From a set of 15 crystals of two elements, a crystal with a maximum zone-centre phonon frequency without LO shift of 107 cm⁻¹, allowing a deviation of 20 cm⁻¹, is to be found. Each candidate is calculated individually in VASP at the PBE level.

The following table lists the volume per atom of every candidate, as known from earlier calculations.

```
candidate	volume per atom (Å³)
PtSi (P2_13)	15.22
Si3C (P3m1)	14.83
LiAg (CsCl type)	15.99
ZrTa (Cmmm)	20.22
OsSi (CsCl type)	12.98
VAl2 (P6/mmm)	14.79
Na2Te (antifluorite)	32.70
AuW (CsCl type)	16.87
ScN (rock salt)	11.53
Al3Ni2 (P-3m1)	13.88
Ir2Sb (antifluorite)	18.63
AlMo3 (Pm-3n)	15.33
ZrH2 (fluorite)	9.26
CrIr3 (Cu3Au type)	13.94
TaN (WC type)	10.94
```

In earlier results for crystals of two elements, the maximum zone-centre phonon frequency without LO shift is mostly lower when the volume per atom is larger. The selection of candidates is based on this. As the first candidate, PtSi is calculated, and its maximum zone-centre phonon frequency without LO shift comes out as 289 cm⁻¹. The last result exceeds the target. A candidate with a larger volume per atom is therefore calculated: ZrTa (20.22 Å³), which yields 124 cm⁻¹. With this result inside the tolerance, the crystal is identified as the one sought, after two runs.